Which of 10 crystals of space group P-3m1 has a basal-plane phonon-limited hole mobility at 300 K of 55.5 cm²/(V s), within 6.0 cm²/(V s)? The basal-plane phonon-limited hole mobility at 300 K is calculated with PBEsol in Quantum ESPRESSO 7.5, one candidate at a time. For the mobility, the bands were fitted to HSE06 in VASP, and the electron–phonon couplings come from a GGA in Quantum ESPRESSO.

Earlier calculations give the band gap for each candidate, as follows.

| candidate | band gap (eV) |
|---|---|
| MgB2C2 | 2.002 |
| AlGa2N3 | 1.585 |
| Al2InN3 | 2.479 |
| Zr2SN2 | 0.534 |
| Ca3Sb2 | 0.344 |
| ScIn2N3 | 1.216 |
| Li2ZrN2 | 1.697 |
| Y2AlN3 | 0.372 |
| MgAl2C2 | 1.658 |
| Mg3Sb2 | 0.210 |

The choice is guided by earlier results for crystals of space group P-3m1: a larger band gap usually comes with a lower basal-plane phonon-limited hole mobility at 300 K. The first candidate is MgB2C2, with a basal-plane phonon-limited hole mobility at 300 K of 40.8 cm²/(V s). The value lies below the target, so MgAl2C2 is chosen for its smaller band gap, 1.658 eV. It yields 21.2 cm²/(V s). The rule of thumb fails for MgAl2C2, whose result lies further from the target. The band gap is not the only factor. Since the value fell short of the target, ScIn2N3, with a smaller band gap of 1.216 eV, was calculated next, yielding 149.2 cm²/(V s). Following a linear estimate, the target should lie at a band gap of about 1.540 eV. No remaining crystal is closer to this than AlGa2N3, at 1.585 eV. Its result is 52.0 cm²/(V s). This is within the tolerance, and the search stops at this crystal after four runs.